Goal: among 11 crystals that contain aluminium, find one whose maximum atomic spin moment is 2.77 μB, allowing 0.20 μB either way. We run PBE+U in VASP for one candidate at a time.

For each candidate, the volume per atom is already known from earlier calculations:

| candidate | structure | volume per atom (Å³) |
|---|---|---|
| GdAl6Cu6 | Immm | 14.8 |
| Eu2Al2GaGe4 | Cmce | 21.3 |
| Al3FeCo2O8 | R-3m | 10.1 |
| VAlPbO4 | Cmce | 12.9 |
| Gd3Al8Rh3 | Immm | 18.9 |
| Y2Cr2Al2O9 | Pbam | 12.5 |
| AlTl2CoF7 | Imma | 15.3 |
| Gd4AlCo | F-43m | 25.6 |
| GdAl9Ni | P6_3/mmc | 17.6 |
| Ca12GdAl14 | C2/m | 25.7 |
| AlFeO3 | R-3 | 9.6 |

In earlier results for crystals that contain aluminium, the crystals with a larger maximum atomic spin moment were mostly the ones with a larger volume per atom, so we use the volume per atom to guide the search.

First up is VAlPbO4, with a maximum atomic spin moment of 1.89 μB. That is too low. The next candidate, AlTl2CoF7, has a larger volume per atom (15.3 Å³) and gives 2.81 μB. So this crystal matches within the tolerance, and the search stops here.